**Solution: tuning the volume per atom of NbTeSe (P3m1) through the biaxial strain in the (0001) plane**

The task is to find the biaxial strain in the (0001) plane that brings the volume per atom of NbTeSe (P3m1) to 22.65 Å³ within 0.04 Å³. I use PBE+D3(BJ) in GPAW 26.7.0 for each run. Only the following settings can be computed: 0, +0.75, +1.5 and +2.25 %.

Starting at +0.75 %, I get 22.95 Å³. The result is too high. I know that stretching a crystal usually gives it more volume, so the next setting is 0 %. It gives 22.68 Å³. This is within the tolerance, so the search ends here after two runs.